The aim is to find the share of O replaced by C that brings the lattice parameter a of PbO2 (rutile) to 5.0058 Å with a tolerance of 0.0040 Å. Calculations are carried out at the r2SCAN+rVV10 level in the unnamed plane-wave code. The search is restricted to the discrete settings 0, 3.12, 6.25 and 12.5 %.

The search begins at 12.5 %, where the value is 5.0443 Å. With the extreme setting yielding an excessive value in the first run, the remaining candidates all lie on a single side. The subsequent calculation at 6.25 % returns 5.0051 Å. This value meets the target within the tolerance, and no further calculations are required. The interpolated setting for exactly 5.0058 Å is approximately 6.36 %.